The question is which thickness of a film with (10-10) faces brings the electron affinity of AlN (wurtzite) to 2.972 eV, within 0.009 eV. Calculations with LDA in CP2K answer it. The available settings are 8.1, 10.8, 13.5 and 16.2 Å. No others can be run.

First setting: 16.2 Å. Result: 2.889 eV. The first setting lay at the edge of the range. The resulting value was too low. The search could only continue in one direction. It continued with 13.5 Å. The value there is 2.918 eV. The value improved but still misses the target. The search moves on to 10.8 Å and gets 2.978 eV. This is within the tolerance. The search ends.